**A search over crystals that contain phosphorus for a given bulk modulus**

The question here is which of 13 crystals that contain phosphorus has a bulk modulus of 166 GPa, within 9 GPa. The bulk modulus is calculated with PBEsol in VASP, one candidate at a time. From earlier calculations, the volume per atom of each candidate is already known. Here they are:

| candidate | volume per atom (Å³) |
|---|---|
| Cd2As3P (C2) | 23.9 |
| Al2BSbP2 (P3m1) | 19.8 |
| Ru2P3 (P6_3/mmc) | 14.8 |
| B3PN2 (I-4m2) | 7.6 |
| BP (wurtzite) | 11.5 |
| Al3InP4 (Pm) | 21.6 |
| Al6As5P (P3m1) | 22.5 |
| Na9Sb2P (Immm) | 24.2 |
| AlCdPS (R3m) | 22.2 |
| MgP2O6 (P4_2/mnm) | 8.1 |
| Al4As3P (I-42m) | 22.3 |
| K4CdP2 (R-3m) | 35.1 |
| GdP (rock salt) | 22.6 |

Earlier results for crystals that contain phosphorus show that those with a larger volume per atom mostly have a lower bulk modulus, so I used that to guide the choice. The first candidate was Al4As3P, with a bulk modulus of 76 GPa. The result lies below the target. The next candidate was Ru2P3, with a smaller volume per atom of 14.8 Å³, and it gave 169 GPa. Since that is close enough to 166 GPa, this crystal is the one the search was meant to find, and the search ends after two runs.